To find the biaxial strain in the (010) plane at which the in-plane stress of AlGaInN3 (Cm) comes to -4.310 GPa within 0.800 GPa, we ran PBE calculations in VASP. The possible settings were -2.4, -1.2, +1.2 and +2.4 %, and runs were restricted to these.

A first run was made at -2.4 % and gave -7.705 GPa. Because more stretching needs more tensile stress and the last result was too low, the next setting followed directly: +1.2 %. Its run gave 3.773 GPa. A linear estimate from the last two runs gave about -1.3 %. At -1.2 %, the nearest available setting, the result was -3.875 GPa. This was within the tolerance, so the search ended after three runs.

The runs described above are collected in the following table, in the order they were made.

| strain (%) | in-plane stress (GPa) |
|---|---|
| -2.4 | -7.705 |
| 1.2 | 3.773 |
| -1.2 | -3.875 |